Calculations with PBEsol in Quantum ESPRESSO were run one candidate at a time to find which of 9 crystals of space group Fmm2 had an effective hole mass of 2.7 mₑ, within 0.1 mₑ.

Earlier calculations had given the band gap for every candidate. The values were as follows.

| candidate | band gap (eV) |
|---|---|
| Mg2Cd2Te3Se | 1.327 |
| Mg2Hg2Se3S | 0.618 |
| Mg2Hg2SeS3 | 0.863 |
| Al2GaIn5P8 | 1.216 |
| Cs2MnH3F3 | 1.512 |
| Na3As2PBr2 | 0.630 |
| Al3InSb2As2 | 0.469 |
| Al3BAs2P2 | 0.810 |
| Na3As2PI2 | 1.090 |

For crystals of space group Fmm2, earlier results had shown that the band gap and the effective hole mass mostly rose together, with a larger band gap giving a larger effective hole mass. We relied on this when choosing.

The calculation for the first candidate, Na3As2PI2, gave 0.8 mₑ.

That was too low, so a crystal with a larger band gap came next: Cs2MnH3F3, whose band gap was 1.512 eV. It gave 2.7 mₑ.

This was the crystal we had been looking for, and the search ended there.